Finding the biaxial strain in the (0001) plane that gives Sb2Te3 (R-3m) a chosen mean nearest-neighbour distance

The aim of this experiment is to find the biaxial strain in the (0001) plane at which Sb2Te3 (R-3m) has a mean nearest-neighbour distance of 3.003 Å, with a tolerance of 0.001 Å. The runs use PBEsol+D3 in GPAW 26.7.0. Calculations are available only at the following settings: -1, 0, +1 and +2 %.

Run 1 is made at 0 %. It gives 3.013 Å. So far the result is too high. It is known that stretching a crystal usually moves its atoms apart. The search therefore continues with −1 %, and the calculation returns 3.003 Å. This value satisfies the tolerance, so the protocol stops at this point.